Which of 9 crystals of space group P4/mmm has a maximum zone-centre phonon frequency without LO shift of 127.0 cm⁻¹ within 20.0 cm⁻¹? Candidates calculated in turn with SevenNet-l3i5 using SevenNet.

Mean atomic mass of each candidate, already known:

| candidate | mean atomic mass (u) |
|---|---|
| Na2ZnPt | 76.6 |
| AlRuBi2O6 | 64.2 |
| ZrHfSi2 | 81.5 |
| GaInTe2 | 109.9 |
| Hf2InCuO6 | 63.1 |
| Ba2RuPbO6 | 67.9 |
| Sr2AlBiO6 | 50.7 |
| Ba3ZrSn2O9 | 59.0 |
| Ti2SnPbSe6 | 89.5 |

Previous results for crystals of space group P4/mmm: higher mean atomic mass, mostly lower maximum zone-centre phonon frequency without LO shift. Used to order the candidates.

Start with Ti2SnPbSe6: 241.5 cm⁻¹.

Above target, so higher mean atomic mass next: GaInTe2, mean atomic mass 109.9 u, gives 117.8 cm⁻¹.

This crystal fits. No further candidates checked.